Searching films that contain thallium for a given work function

We want to find, among 11 films that contain thallium, one with a work function of 3.382 eV (within 0.070 eV). Each candidate is calculated in turn using PBEsol in VASP.

From earlier calculations, the mean nearest-neighbour distance of each candidate is already known:

```
candidate          crystal structure                     film  mean nearest-neighbour distance (Å)
MgTl2(0001)                        –   7 Å, Tl at the surface                               2.9604
TlAuP2(11-20)                    R3m                    4.0 Å                               2.3643
TlAuSe2(100)                   I-4m2                    5.5 Å                               2.6026
Cr4AlTl(110)                       –   8 Å, Tl at the surface                               2.3316
TlNi2SO(101)                       –    7 Å, O at the surface                               2.1248
NaTl(001)                          –   8 Å, Na at the surface                               3.2377
Mg3Al4Tl2Cu3(001)                  –  11 Å, Tl at the surface                               2.5981
Li2MgTl(110)                 Heusler                    4.7 Å                               2.9493
TlFeNiS2(100)                  I-4m2                    5.5 Å                               2.2850
TlCu2Se2(101)                 I4/mmm                   11.0 Å                               2.5453
Be5Al3Tl2B5(110)                   –   9 Å, Tl at the surface                               2.1231
```

To choose the next candidate, it helps that for films that contain thallium a larger mean nearest-neighbour distance has mostly gone with a smaller work function in earlier results.

I started with TlFeNiS2(100), whose work function comes out as 4.372 eV. That is too high, so the next candidate should have a larger mean nearest-neighbour distance: Li2MgTl(110), with 2.9493 Å. It gives 3.412 eV. This crystal matches the target within tolerance, which ends the search.